**Search over biaxial strain in the (0001) plane for a target density of TiSnSe4 (P-3m1)**

We search for the biaxial strain in the (0001) plane that brings the density of TiSnSe4 (P-3m1) to 5.93 g/cm³ ± 0.01 g/cm³, using LDA in CP2K 2026.2. The accessible settings are limited to 0, +0.5, +1 and +1.5 %.

Starting from +1.5 % gives 5.83 g/cm³. The current value is too low. It is known that stretching a crystal usually lowers its density. Accordingly, +0.5 % comes next and yields 5.90 g/cm³. By a linear estimate, the target lies at about +0.07 %. The next run uses 0 %, the nearest available, and gives 5.93 g/cm³. The tolerance is met, and the search concludes.